# The band gap as a criterion for choosing among crystals of space group Cmmm

The task is to find a crystal with a band gap of 1.525 eV, within 0.070 eV, among 11 crystals of space group Cmmm. Each candidate is calculated separately with PBE in GPAW. The calculations start from structures relaxed with another method, PBEsol. The table below lists the mean atomic masses of the candidates, which are already known.

```
candidate   mean atomic mass (u)
Zr3Nb2WN6                     61
Nb2WMo                       116
Mg2AlTlBr8                    77
BaCa2Ti3O9                    34
Sn3PbO8                       58
KAl2TlF8                      37
Ta3BeGa                      124
TaMnGa2                       94
AgAsF4                        43
CuPd3                         96
Ti3GeO8                       29
```

Among crystals of space group Cmmm, a higher mean atomic mass has in earlier results mostly gone together with a smaller band gap. The search draws on this tendency.

The search starts with Ta3BeGa. The result is 0.000 eV. The next candidate, TaMnGa2, has a lower mean atomic mass of 94 u, since the last result was too low. It gives 0.000 eV. The value lies below the target. A lower mean atomic mass is called for, and Sn3PbO8, at 58 u, gives 0.263 eV. The result falls short of the target. We therefore turn to Ti3GeO8, whose mean atomic mass of 29 u is lower. Its value is 1.564 eV. This value is close enough to the target of 1.525 eV. The search among the crystals ends here.